We searched for the strain along [100] under uniaxial stress that brought the density of states near the Fermi level of NbOsO4 (Cmmm) to 0.575 states/eV per atom, to within 0.004 states/eV per atom, using PBEsol calculations in VASP. The calculations started from structures that had already been relaxed with r2SCAN. Only a fixed set of settings was available for the simulations: -1, 0, +1 and +2 %.

At 0 %, the starting point, the result was 0.549 states/eV per atom.

That was too low, and a single run could not show which way to go, so a second run followed at +2 %. It gave 0.490 states/eV per atom.

A linear estimate from the last two runs put the target near -0.9 %, so the run was made at -1 %, the closest setting available. It gave 0.576 states/eV per atom.

This result fell within the tolerance, so no further runs were needed. In all, the search took three runs.